Finding a crystal with a chosen elastic constant C11 among crystals that contain aluminium

The task is to find a crystal with an elastic constant C11 of 329.5 GPa among 10 crystals that contain aluminium. A result within 10.0 GPa counts. We run PBE in VASP, one candidate at a time.

The table below lists the formation energy for each candidate. These values come from earlier calculations.

```
candidate   structure  formation energy (eV/atom)
Al2AsN           P3m1                      -0.502
Sc3AlN4        P4/mmm                      -1.650
Al2GaInO6          R3                      -2.314
Sc2AlAg         F-43m                      -0.083
InAlN2         P4/mmm                      -0.171
AlGaAg2O4       P-3m1                      -1.600
InAlSb2         P-4m2                      -0.133
AlCu3      Cu3Au type                      -0.180
TiAlRu2       Heusler                      -0.742
Al5As2PN2         R3m                      -0.493
```

We can use a trend seen in crystals that contain aluminium. Those with a higher formation energy mostly have a lower elastic constant C11.

We begin with Al2GaInO6. Its calculated elastic constant C11 is 357.7 GPa. Since the value exceeds the target, the next candidate should have a higher formation energy. This is Sc3AlN4, at -1.650 eV/atom, which yields 418.8 GPa. Against expectation, Sc3AlN4 moved us away from the target. The formation energy does not settle everything. We continue the search. Since the value exceeds the target, the next candidate should have a higher formation energy. This is TiAlRu2, at -0.742 eV/atom, which yields 333.1 GPa. We have found the crystal we were looking for. The search is over.